Target: a strain normal to the plane of -0.53 % ± 0.10 % for B2SbAs (P-4m2). Setting varied: biaxial strain in the (001) plane. Method: PBE, run in GPAW 26.7.0. Runs are possible only at the following settings: -2, -1, +1 and +2 %.

A first run at +2 % yields -1.08 %.

So far the value is too low, and a crystal that is stretched in a plane usually gets thinner across it. Hence the next run uses +1 %. Result: -0.54 %. The target -0.53 % is met within the tolerance, and the search ends.